Finding the shear strain between [001] and [110] that gives GaP (zinc blende) a chosen minimum direct gap

The task is to find the shear strain between [001] and [110] at which GaP (zinc blende) has a minimum direct gap of 1.746 eV. A deviation of 0.010 eV is allowed. Each run uses PBEsol in VASP. The runs are limited to 0, +1.5, +3 and +4.5 %.

The first setting tried is +4.5 %. It yields 1.564 eV. The first run used the setting at one end of the range, and its result was too low. Only settings on one side of it are left. The next run uses +1.5 %. It gives 1.752 eV.

This value is close enough to the target. No further runs are needed. To hit exactly 1.746 eV, the setting would be about +1.60 %. This follows from interpolation between the runs.